Matching a required formation energy within crystals of space group C2/m

The question is which of these 10 crystals of space group C2/m has a formation energy of -1.29 eV/atom, within 0.07 eV/atom. The formation energy is calculated with MACE-MPA-0+D3(BJ) in MACE, one candidate at a time.

Here is the mean atomic mass for all candidates, which was known beforehand.

```
candidate     mean atomic mass (u)
Y2O3                          45.2
Zn2GePb2O8                    57.4
ZrSeS                         67.4
GaCuBr4                       75.5
LiBiBr4                       89.3
K2LaLuTe4                    112.8
Zn2AlGa2InO8                  38.6
Mg2BrCl3                      39.1
Mg2Ge3O8                      30.3
MgTiO3                        24.0
```

The choice follows a trend seen in earlier results for crystals of space group C2/m: those with a higher mean atomic mass mostly have a higher formation energy as well.

I started with MgTiO3 and got a formation energy of -3.12 eV/atom. The result is below the target, so I moved to a crystal with a higher mean atomic mass, namely LiBiBr4 at 89.3 u. It gives -1.29 eV/atom. With this result inside the tolerance, the search is complete after two runs.